This section searches 12 films with (010) faces for one whose electron affinity is 4.8 eV, within 0.1 eV. Each candidate is calculated separately with LDA in CP2K 2026.2. These calculations used structures relaxed in advance with PBEsol.

The candidates and their band gaps, taken from earlier calculations, are as follows.

| candidate | crystal structure | film | band gap (eV) |
|---|---|---|---|
| NaSc2AgO4(010) | C2/m | 8.0 Å | 2.59 |
| Si3Ge4C(010) | Cm | 3.8 Å | 0.50 |
| Ga5SbAs2P2(010) | Cm | 6.0 Å | 0.15 |
| AlHO2(010) | Pnma | 7.1 Å | 3.87 |
| Al4Sb3As(010) | Cm | 4.3 Å | 1.51 |
| MgSiN2(010) | Pna2_1 | 12.9 Å | 3.00 |
| AlGaInAs3(010) | Imm2 | 4.1 Å | 1.33 |
| Sc2InN3(010) | Immm | 9.1 Å | 1.10 |
| CsRbSiI5Br(010) | Imm2 | 4.0 Å | 0.88 |
| La2MgTiO6(010) | P2_1/c | 5.6 Å | 3.25 |
| GaCuSeS(010) | Cc | 7.7 Å | 1.18 |
| Al6As5P(010) | Cm | 6.0 Å | 0.32 |

Earlier results for films with (010) faces show that a larger band gap mostly goes with a smaller electron affinity. This tendency guided the choice of candidates.

1. Al6As5P(010) is calculated first and gives 5.2 eV.
2. The result lies above the target, so CsRbSiI5Br(010), whose band gap is larger at 0.88 eV, is calculated next. It yields 4.8 eV.

This crystal is therefore the one sought.